To find which of 15 crystals that contain zinc has a band gap of 1.951 eV within 0.100 eV, I calculated the candidates one by one using Quantum ESPRESSO 7.5 at the PBEsol level.

For each candidate, the mean nearest-neighbour distance was already available from earlier calculations. These values are as follows.

| candidate | structure | mean nearest-neighbour distance (Å) |
|---|---|---|
| Zn2CdO3 | R3 | 1.9992 |
| Zn4Se3S | P-43m | 2.3728 |
| KZnSb | P4/nmm | 2.9833 |
| MgZn2Se3 | I-4m2 | 2.4647 |
| MgZnSiS4 | Imma | 2.3382 |
| YZnSiN3 | Cc | 1.8602 |
| ZnCd3S4 | P-4m2 | 2.4554 |
| Mg2ZnCdSe4 | C2/m | 2.6930 |
| ZnCN2 | I-42d | 1.4146 |
| Zn3Be2Se2S3 | R3m | 2.2585 |
| ZnHg3Se4 | Amm2 | 2.5535 |
| Zn4Hg4Se3S5 | Cm | 2.3982 |
| V4Zn5 | I4/mmm | 2.5281 |
| ZnAlGa3CdO8 | R3m | 1.9659 |
| MgZnGe2O6 | R3 | 1.9034 |

For crystals that contain zinc, earlier results indicate that the band gap is mostly smaller where the mean nearest-neighbour distance is larger. I chose the candidates accordingly.

1. I began with YZnSiN3, which gave 2.166 eV.
2. The value was too high. MgZnGe2O6 has a larger mean nearest-neighbour distance (1.9034 Å) and gave 2.974 eV.
3. Against expectation, MgZnGe2O6 moved the value away from the target, and the mean nearest-neighbour distance is therefore not the whole story. As the result was above the target, the next candidate needed a larger mean nearest-neighbour distance. Zn3Be2Se2S3, with 2.2585 Å, gave 2.009 eV.

Its value matches the target of 1.951 eV within the tolerance, so this is the crystal I was looking for.